# Screening of crystals of three elements for a target elastic constant C12

The question addressed was which of 10 crystals of three elements attains an elastic constant C12 of 36 GPa, within 4 GPa. The elastic constant C12 was calculated successively for single candidates, using PET-OMAD-S with UPET.

Values of mean nearest-neighbour distance from earlier calculations are collected below for all candidates.

| candidate | structure | mean nearest-neighbour distance (Å) |
|---|---|---|
| YAlN2 | R-3m | 2.197 |
| SrCuO2 | P4/mmm | 2.104 |
| PbZrO3 | cubic perovskite | 2.241 |
| Na4MgCu | I422 | 3.049 |
| BeHgS2 | P6_3mc | 2.190 |
| Si3Ge5Sn2 | R3m | 2.441 |
| Mg2Sn2As3 | R3m | 2.717 |
| Li7BiO6 | R3 | 1.929 |
| Ga2InP3 | I-4m2 | 2.395 |
| CsBiSe2 | R-3m | 3.103 |

Among crystals of three elements, a larger mean nearest-neighbour distance has mostly been found together with a lower elastic constant C12 in earlier results. The choice of the next candidate is guided by this.

1. For YAlN2, calculated first, the result was 152 GPa.
2. Since the last result was too high, a candidate with a larger mean nearest-neighbour distance was taken. For CsBiSe2 (3.103 Å), 15 GPa was obtained.
3. A linear estimate from the last two results indicated a mean nearest-neighbour distance of about 2.964 Å. The nearest remaining candidate, Na4MgCu (3.049 Å), yielded 13 GPa.
4. Against expectation, the value for Na4MgCu lies further from the target. Evidently the mean nearest-neighbour distance does not determine the outcome alone. The search was continued. A result below the target was obtained, so Mg2Sn2As3 was selected, having a smaller mean nearest-neighbour distance of 2.717 Å. The calculation gave 34 GPa.

This crystal meets the tolerance and is recorded as the result of the search, which required four runs.